Searching crystals of three elements for a specified minimum direct gap

Among 14 crystals of three elements, one with a minimum direct gap of 5.811 eV to within 0.200 eV is sought. Candidates are calculated one after another, using vdW-DF-cx in VASP. Before these calculations, all structures were relaxed with r2SCAN.

Known values of the mean atomic mass are available for all candidates and are given in the following table.

| candidate | structure | mean atomic mass (u) |
|---|---|---|
| GaAlN2 | C2/m | 31.18 |
| BaZrS3 | Pnma | 64.95 |
| LiNbO3 | R3c | 29.57 |
| TiGe3O8 | Pmmm | 32.81 |
| ScAlN2 | C2/m | 24.99 |
| Cs2SnF6 | Fm-3m | 55.39 |
| CrBiO3 | R3c | 61.79 |
| Ag2BiO3 | Pnn2 | 78.79 |
| SiGe3O8 | Pmmm | 31.16 |
| Na2GeO3 | Cmc2_1 | 27.77 |
| NiPbO2 | Cmcm | 74.47 |
| MgHCl | P6_3/mmc | 20.25 |
| BPO4 | I-4 | 17.63 |
| Zn4HgTe5 | I-4 | 110.01 |

Within crystals of three elements, earlier results associate a higher mean atomic mass mostly with a smaller minimum direct gap, which guides the choice.

1. The search begins with Zn4HgTe5, which gives 0.695 eV.
2. The result is too low. The next candidate therefore has a lower mean atomic mass: Cs2SnF6, at 55.39 u, which gives 5.832 eV.

The value is within the tolerance of the target, so this is the crystal that was looked for, and two runs were needed.